Matching a given Young's modulus among crystals that contain phosphorus

Which of 8 crystals that contain phosphorus has a Young's modulus of 90 GPa, within 2 GPa? To answer this, the Young's modulus is computed for each candidate in turn, with PET-MAD-S 1.6+D3(BJ) in UPET.

The table below lists the formation energy of each candidate as obtained in earlier calculations.

<table>
<tr><th>candidate</th><th>structure</th><th>formation energy (eV/atom)</th></tr>
<tr><td>AlGa4Sb3AsP</td><td>P1</td><td>-0.3015</td></tr>
<tr><td>AlGaIn2P4</td><td>Pmm2</td><td>-0.4679</td></tr>
<tr><td>GaB5PN5</td><td>Cm</td><td>-0.9991</td></tr>
<tr><td>AlGaInP3</td><td>P3m1</td><td>-0.5030</td></tr>
<tr><td>LuAgPF</td><td>R3m</td><td>-1.7368</td></tr>
<tr><td>Ga6Cu2AsP3Te4</td><td>Fmm2</td><td>-0.3859</td></tr>
<tr><td>Al2GaIn2P5</td><td>R3m</td><td>-0.5032</td></tr>
<tr><td>Ta2Nb4AsP5</td><td>Imm2</td><td>-1.0582</td></tr>
</table>

For crystals that contain phosphorus, a higher formation energy has in earlier results usually been accompanied by a lower Young's modulus. The next candidate was selected accordingly.

For the first candidate, GaB5PN5, the Young's modulus comes out as 135 GPa. To lower the result, a candidate with a higher formation energy is selected: Al2GaIn2P5 (-0.5032 eV/atom), giving 101 GPa. A linear estimate based on the two most recent results suggests a formation energy near -0.3428 eV/atom. Calculated next is AlGa4Sb3AsP, the nearest remaining at -0.3015 eV/atom, giving 90 GPa. Its value lies within the tolerance, and it is thus the crystal sought.